# Setting the mean nearest-neighbour distance of CsKICl (P4/mmm) through the choice of pressure

Calculations with PBEsol in GPAW determine at which pressure the mean nearest-neighbour distance of CsKICl (P4/mmm) reaches 3.4040 Å within 0.0070 Å. Computations were restricted to 0, 0.5, 1 and 2 GPa.

The calculation at 0 GPa comes first and gives 3.4204 Å. 0.5 GPa is chosen next because the value is too high and pressure usually brings the atoms closer together. It gives 3.3860 Å. The search ends without a match: 0 GPa and 0.5 GPa are adjacent settings whose results bracket 3.4040 Å, but both lie outside the tolerance. 0 GPa comes closest, at 3.4204 Å, and a straight line between the two results meets the target near 0.24 GPa.